Here 11 crystals that contain lead are checked one at a time for a band gap of 2.3 eV, to within 0.1 eV, using r2SCAN in GPAW. Here is the formation energy of each candidate, from earlier calculations.

| candidate | formation energy (eV/atom) |
|---|---|
| Ge2PbTe2Se (P3m1) | -0.22 |
| SrTi2PbO6 (I4mm) | -2.97 |
| Zn2PbN2 (P2/m) | 0.49 |
| MgCdGePbO6 (R3) | -1.67 |
| Zn2Pb2SbAsP2 (P1) | -0.08 |
| HfPbSb2S2 (P4mm) | -0.63 |
| PbS (P6_3mc) | -0.63 |
| CsPbICl2 (P4/mmm) | -1.60 |
| SnPbI2F2 (P4mm) | -1.61 |
| BaPb3 (R-3m) | -0.51 |
| CdPb2TeSe2 (Immm) | -0.57 |

Earlier results for crystals that contain lead show that those with a higher formation energy mostly have a smaller band gap. We use this to choose the next candidate.

The search opens with Zn2PbN2, whose band gap is 0.0 eV. Since the result is too low, we turn to MgCdGePbO6, which has a lower formation energy (-1.67 eV/atom). It gives 1.0 eV. That is below the target. A crystal with a lower formation energy should help, so SrTi2PbO6 (-2.97 eV/atom) is next, giving 2.3 eV. This is the crystal we were looking for, so the search stops here.